This section determines the biaxial strain in the (001) plane for which RbKAu2 (Heusler) attains a density of 6.379 g/cm³, to within 0.010 g/cm³, using PBE calculations in GPAW. It should be kept in mind that the runs are restricted to the settings -2.4, -1.6, -0.8 and 0 %.

The initial run is made at 0 % and gives 6.189 g/cm³.

So far the value is too low. Since stretching a crystal usually lowers its density, the next setting should lie on the side that corrects this, and -0.8 % was chosen. It gave 6.252 g/cm³.

A straight line through the last two results reaches the target at about -2.41 %. The nearest available setting is -2.4 %, which gives 6.382 g/cm³.

With this result the target of 6.379 g/cm³ is met within the tolerance, and the search ends.